### Matching a wanted work function within a set of films that contain germanium

The aim is to find, among 11 films that contain germanium, a crystal whose work function is 3.549 eV to within 0.060 eV. Candidates are calculated one after another using PBEsol in VASP.

Earlier calculations provide the mean nearest-neighbour distance for every candidate, as given in the following table.

| candidate | crystal structure | film | mean nearest-neighbour distance (Å) |
|---|---|---|---|
| CoPtSiGe(110) | P4mm | 4.6 Å | 2.32 |
| Ni2Pt2SiGe(11-20) | P3m1 | 7.8 Å | 2.34 |
| Mn2FeGe(100) | Ama2 | 8.2 Å | 2.42 |
| Zr2ZnNiGe2(010) | Immm | 5.7 Å | 2.57 |
| CoIrSiGe(001) | P2_1 | 14.1 Å | 2.35 |
| NiPtSiGe(110) | Pmm2 | 7.1 Å | 2.37 |
| LaScGe(100) | I4/mmm | 8.6 Å | 2.90 |
| Pd2SiGe(010) | P2_1/m | 6.9 Å | 2.40 |
| TiSiGe(001) | C2/c | 4.3 Å | 2.50 |
| YTiGe(100) | P4/nmm | 8.0 Å | 2.73 |
| Co4SiGe(010) | P2_1/m | 5.6 Å | 2.33 |

Earlier results for films that contain germanium show that those with a larger mean nearest-neighbour distance mostly have a smaller work function. This relation guides the choice of the next candidate.

Calculation begins with CoPtSiGe(110), which gives 5.046 eV. Being too high, the last result points to a larger mean nearest-neighbour distance. YTiGe(100), with 2.73 Å, is calculated next and gives 3.530 eV. With this result inside the tolerance, the crystal is identified and the search stops.